To find the pressure at which the Fermi velocity of VAl3 (I4/mmm) comes to 2.17 ×10⁵ m/s (within 0.01 ×10⁵ m/s), I did a series of PBEsol calculations with the unnamed plane-wave code. The setup allows runs at 0, 3, 6 and 12 GPa, but not at any other setting.

At 0 GPa, the first result was 2.14 ×10⁵ m/s. After the first result came back too low at an end of the range, the search could only go one way. 6 GPa was next in line and returned 2.21 ×10⁵ m/s. A straight line through the last two runs reaches the target at about 2.6 GPa. The nearest setting available is 3 GPa, which gave 2.18 ×10⁵ m/s. This lands close enough to the target of 2.17 ×10⁵ m/s, and the search ended after three runs.

In case it helps, the table below has each of these runs, in the order they were made.

```
pressure (GPa)	mean Fermi velocity (×10⁵ m/s)
0	2.14
6	2.21
3	2.18
```